At what biaxial strain in the (001) plane does the density of AlGa3Bi2As2 (Pm) reach 5.986 g/cm³, within 0.020 g/cm³? Calculations with PET-MAD-S 1.6 in UPET answer this. We may pick from -2, -1, 0, +1 and +2 %. No other setting can be run.

The first run, at 0 %, gives 6.118 g/cm³. Our value is too high. Because stretching a crystal usually lowers its density, the search moves toward +2 %. That run gives 5.943 g/cm³. Results at 0 % and +2 % bracket the target. We try +1 %, which lies between them, and get 6.032 g/cm³. Between +1 % and +2 % lies the target, 5.986 g/cm³. These two settings are neighbours. Yet neither result is within the tolerance. The nearer one is +2 %, giving 5.943 g/cm³. Drawing a straight line between them, the target is reached at about +1.5 %.